I looked for the strain along [100] under uniaxial stress at which the volume per atom of W3MoC4 (Amm2) reaches 10.57 Å³, within 0.01 Å³, by calculating it with PBE in VASP 6.6.1. Only 0, +0.75, +1.5 and +2.25 % can be used as settings.

The first run, at 0 %, gives 10.52 Å³.

The value so far is too low. Since stretching a crystal usually gives it more volume, I moved to +0.75 %, which gave 10.57 Å³.

This falls within the tolerance, which ends the search after two runs.